### SrPbP (P-6m2): setting the volume per atom by means of the pressure

To determine the pressure at which SrPbP (P-6m2) attains a volume per atom of 28.0 Å³, within 0.2 Å³, a series of PBE calculations was carried out in SIESTA. Calculations are available only at 0, 2, 4 and 6 GPa, so the search is confined to these settings.

A first run at 4 GPa produces 27.6 Å³. It is known that pressure lowers the volume per atom. As the result so far was too low, the search continued with 0 GPa, yielding 30.3 Å³. Between 0 GPa and 4 GPa the value passes through the target, so 2 GPa is chosen next. It gives 28.8 Å³. Between 2 GPa and 4 GPa, two adjacent settings among those available, the result passes through the target of 28.0 Å³ without either one falling within the tolerance. Of these, 4 GPa is closer, at 27.6 Å³, and linear interpolation suggests the target would be met at about 3.3 GPa.

The following table gathers all of the runs described above, arranged in the order in which they were made.

```
pressure (GPa)  volume per atom (Å³)
4                               27.6
0                               30.3
2                               28.8
```